We sought the crystal among 11 crystals of three elements whose minimum direct gap is 3.6 eV, within 0.2 eV. The minimum direct gap was calculated for one candidate at a time with SCAN in VASP. Structural relaxation was carried out earlier with a separate method, PBE.

The mean atomic mass of each candidate is already known and is listed below.

| candidate | structure | mean atomic mass (u) |
|---|---|---|
| TiSiO4 | F-43m | 23.32 |
| Zr3HfO8 | P-4m2 | 48.35 |
| SrCeO3 | P3m1 | 55.15 |
| Pb2TeS | P4/mmm | 143.51 |
| MgSnO3 | I4/mcm | 38.20 |
| GaInP2 | R3m | 61.62 |
| Si5Ge2C | I-4 | 37.21 |
| AlInO3 | P6_3/mmc | 37.96 |
| GaAlAs2 | P-4m2 | 61.64 |
| Mg2ZnO3 | Immm | 27.00 |
| TiPtSi | half-Heusler | 90.34 |

Earlier results for crystals of three elements show that those with a higher mean atomic mass mostly have a smaller minimum direct gap. This trend guides the choice of candidates. For the first candidate, Si5Ge2C, the minimum direct gap came out as 0.5 eV. The last result fell short of the target. We therefore moved to a lower mean atomic mass and calculated TiSiO4 (23.32 u), obtaining 4.7 eV. From the last two results, a linear estimate puts the target at a mean atomic mass of roughly 26.96 u. Among those left, Mg2ZnO3 is nearest with 27.00 u. It yielded 4.0 eV. After three runs, no candidate met the search criterion. The values obtained, together with the selection rule, place the mean atomic mass of the sought crystal between 27.00 u and 37.21 u. No remaining untested crystal has a mean atomic mass in that range. The nearest value, 4.0 eV, was obtained for Mg2ZnO3.